The task is to find a crystal among 16 crystals of space group Cm whose minimum direct gap is 1.98 eV. A deviation of 0.09 eV is allowed. We calculate one candidate after another with PBE in SIESTA 5.4.2.

Each candidate comes with a known mean atomic mass. Here are the values.

```
candidate,mean atomic mass (u)
K2Na3Ag3Se4,65.6
Al3SbAsP,51.4
Zn2SeS,60.4
AlGa4InAs6,72.5
ScGa3O6,35.0
Zn3Cd5S8,63.4
Si3Pb2C5,55.9
Si3Ge2C5,29.0
Al3GaSb3As,73.9
YAlGaN3,37.9
Si4Ge3Sn,56.1
AlGaCd3SnO8,48.6
Be3HgS4,44.5
Sc2AlIn2N5,41.7
CsLiMoO4,42.8
Cd2SeS,84.0
```

Earlier results for crystals of space group Cm show a trend. Those with a higher mean atomic mass mostly have a smaller minimum direct gap. We use this to choose the next candidate.

The first candidate is YAlGaN3. Its minimum direct gap comes out as 2.53 eV. This is too high. So we pick a crystal with a higher mean atomic mass: Be3HgS4, with 44.5 u. It gives 2.02 eV. This crystal meets the tolerance. The search ends after two runs.